At which biaxial strain in the (001) plane does the density of Pd2Pt2Si3Ge (Pm) come to 10.592 g/cm³, within 0.010 g/cm³? This was determined from PET-MAD-S 1.6 calculations in UPET. Only the settings -2.4, -1.6, -0.8 and 0 % are accessible in the present set of runs.

Starting from 0 %, we obtain 10.322 g/cm³. At this stage the result was too low. It is known that stretching a crystal usually lowers its density, so -1.6 % was chosen next, giving 10.502 g/cm³. From a straight line through the two most recent points, the target lies at roughly -2.40 %. At -2.4 %, the closest setting available, we obtain 10.587 g/cm³. This lies within the tolerance, and the search for 10.592 g/cm³ ended after three runs.